This search targets a minimum direct gap of 2.129 eV, within 0.020 eV, for Al3Ga2InN6 (Cm), varying the pressure. All runs use PBE in Quantum ESPRESSO 7.5. Runs can be performed at 0, 4, 8 and 16 GPa, and at no other setting.

The first run, at 0 GPa, gives 1.964 eV. The first run used the extreme setting at one end of the available range, and its value was already too low. Only settings on one side of it could therefore raise the value, and the next run used 4 GPa, which gave 2.086 eV. The result approached the target without reaching it. The next run, at 8 GPa, continues in that direction and gives 2.198 eV. The target of 2.129 eV falls between the results for 4 GPa and 8 GPa, which are neighbouring settings. Both results miss it by more than the tolerance. The nearest is 4 GPa, which gives 2.086 eV. On a straight line between the two, the target corresponds to roughly 5.5 GPa.